## Nb2Ru9Mo (P4/mmm): the biaxial strain in the (110) plane required for a given mean nearest-neighbour distance

The biaxial strain in the (110) plane at which the mean nearest-neighbour distance of Nb2Ru9Mo (P4/mmm) reaches 2.60 Å, within 0.01 Å, was determined by calculations with r2SCAN in VASP. The answer has to be looked for among -4.5, -3, -1.5 and 0 %, since runs are possible at these settings only.

A value of 2.71 Å was obtained from the first run, at 0 %.

Because the result so far was too high and stretching a crystal usually moves its atoms apart, -3 % was chosen next. It gave 2.65 Å.

By a linear estimate through the last two runs, about -5.5 % would be needed. At -4.5 %, the nearest setting available, 2.60 Å was obtained.

That meets the target: at -4.5 %, a value of 2.60 Å was obtained, after three runs in total.

The runs referred to above are summarised in the following table, in the order in which they were performed.

```
strain (%)	mean nearest-neighbour distance (Å)
0	2.71
-3	2.65
-4.5	2.60
```